At what strain along [010] under uniaxial stress does the maximum zone-centre phonon frequency without LO shift of HfSnO4 (Cmmm) come to 789.8 cm⁻¹, within 0.9 cm⁻¹? Calculations with PET-MAD-S 1.6 in UPET answer this. The computed data cover only the settings -1.5, -1, -0.5 and 0 %.

Initially, at 0 %, the value is 778.8 cm⁻¹. Since the result at the extreme setting was already too low, the search continues on the one remaining side with −1 %, which gives 790.1 cm⁻¹. This is within the tolerance of the target, and the search ends. Interpolation between the runs places the exact value of 789.8 cm⁻¹ at about −0.973 %.